Finding the pressure that gives TiIr (CsCl type) a chosen density

This search looks for the pressure that gives TiIr (CsCl type) a density of 14.3 g/cm³, to within 0.1 g/cm³. Each run is an AM05 calculation in VASP. Calculations are available only at 0, 4, 8 and 12 GPa.

The search starts at 8 GPa. This gives 14.1 g/cm³.

So far the value was too low. The search moved to 12 GPa because pressure raises the density. This run gave 14.3 g/cm³. The result lies within the tolerance. No further runs were needed.